Which of these 12 single layers has a work function of 5.40 eV? We accept anything within 0.06 eV and check candidates one by one with PBE calculations in GPAW. We start from what earlier calculations tell us about the mean nearest-neighbour distance of each candidate:

```json
[
  {"candidate": "Zr2TeSeS2", "mean nearest-neighbour distance (Å)": 2.6420},
  {"candidate": "VTe2", "mean nearest-neighbour distance (Å)": 2.7046},
  {"candidate": "WSnS4", "mean nearest-neighbour distance (Å)": 2.4551},
  {"candidate": "ZrTiV2S8", "mean nearest-neighbour distance (Å)": 2.4070},
  {"candidate": "ReWSe4", "mean nearest-neighbour distance (Å)": 2.5327},
  {"candidate": "TaRhTe4", "mean nearest-neighbour distance (Å)": 2.7040},
  {"candidate": "ReSnSe2S2", "mean nearest-neighbour distance (Å)": 2.4777},
  {"candidate": "CoSb2Se4", "mean nearest-neighbour distance (Å)": 2.6631},
  {"candidate": "ZrHfTe2S2", "mean nearest-neighbour distance (Å)": 2.6693},
  {"candidate": "Ti3Se5S", "mean nearest-neighbour distance (Å)": 2.4998},
  {"candidate": "VSnS4", "mean nearest-neighbour distance (Å)": 2.4295},
  {"candidate": "FeCl2", "mean nearest-neighbour distance (Å)": 2.4723}
]
```

Among single layers, earlier results show that a larger mean nearest-neighbour distance mostly comes with a smaller work function. This guides which candidate we try next. We begin with VTe2. The calculation gives 4.57 eV. As the result falls short of the target, ReWSe4, with a smaller mean nearest-neighbour distance of 2.5327 Å, is calculated next and gives 4.69 eV. This is below the target. The next crystal is VSnS4, whose mean nearest-neighbour distance of 2.4295 Å is smaller. It gives 6.03 eV. Linearly, the last two results point to a mean nearest-neighbour distance near 2.4780 Å. The closest candidate still open is ReSnSe2S2 at 2.4777 Å, which gives 5.31 eV. A straight line through the last two results puts the target at a mean nearest-neighbour distance of about 2.4717 Å. Of the crystals left, FeCl2 comes closest with 2.4723 Å, and it gives 5.43 eV. That matches the target of 5.40 eV, and we can stop after five runs.